Calculations with WC in SIESTA 5.4.2 are used to find the strain along [001] under uniaxial stress at which the mean nearest-neighbour distance of ZrTi3N4 (C2/m) equals 2.1062 Å within 0.0004 Å. The available settings are -1.5, -0.75, 0, +0.75 and +1.5 %. No other setting can be run.

First, 0 %: the run gives 2.1039 Å. It is known that stretching a crystal usually moves its atoms apart. Because the current value is too low, the next run used +1.5 % and obtained 2.1083 Å. By a straight line through the last two runs, the target lies at about +0.78 %. Taking the nearest setting, +0.75 %, the result is 2.1061 Å. Since the result is within the tolerance, the search ends.

Each run mentioned above appears in the table below, listed in the order it was made.

| strain (%) | mean nearest-neighbour distance (Å) |
|---|---|
| 0 | 2.1039 |
| 1.5 | 2.1083 |
| 0.75 | 2.1061 |